For AlGaO3 (R-3), the biaxial strain in the (0001) plane giving a band gap of 5.47 eV, to within 0.06 eV, was sought through a series of calculations with HSE06@PBE in GPAW 26.7.0. Before these calculations, all structures had been relaxed using PBEsol. The available settings were limited to -3, -1.5, 0, +1.5 and +3 %, and no runs were made at other values.

The first run, at 0 %, gave 5.88 eV.

The result exceeded the target, but one run alone did not indicate the direction. A second run at −3 % gave 6.37 eV.

The straight line through the two most recent results crossed the target near +2.5 %. At +3 %, the nearest available setting, the result was 5.10 eV.

A linear estimate from the last two runs gave about +1.3 %, and the calculation was therefore made at +1.5 %, the nearest setting, yielding 5.48 eV.

With this value inside the tolerance, the search was complete after four runs.